## Looking among crystals that contain magnesium for a given density

The target is a density of 6.4 g/cm³, within 0.1 g/cm³, and the candidates are 10 crystals that contain magnesium. Calculations with PBE in GPAW are run for one of them at a time.

The table below lists the known mean atomic mass of each candidate.

| candidate | mean atomic mass (u) |
|---|---|
| MgIn2S4 (spinel) | 54.6 |
| LiMg (CsCl type) | 15.6 |
| MgZn2Cd2Te5 (C2/m) | 101.8 |
| MgZr4GeC2 (P-6m2) | 60.7 |
| Mg4TeSe3 (P-43m) | 57.7 |
| Li4Mg2GaAu (R3m) | 42.9 |
| Mg3CdO4 (Pm-3m) | 31.2 |
| MgCuSb (half-Heusler) | 69.9 |
| Mg4SiSnO8 (P2/m) | 26.6 |
| CaMgF4 (Cmc2_1) | 23.4 |

We are guided by earlier results for crystals that contain magnesium, in which those with a higher mean atomic mass mostly show a higher density.

1. First we calculate MgIn2S4 and obtain 3.9 g/cm³.
2. Too low. The next candidate, MgZn2Cd2Te5, has a higher mean atomic mass of 101.8 u and gives 6.4 g/cm³.

That matches the target of 6.4 g/cm³, so this crystal is the one sought.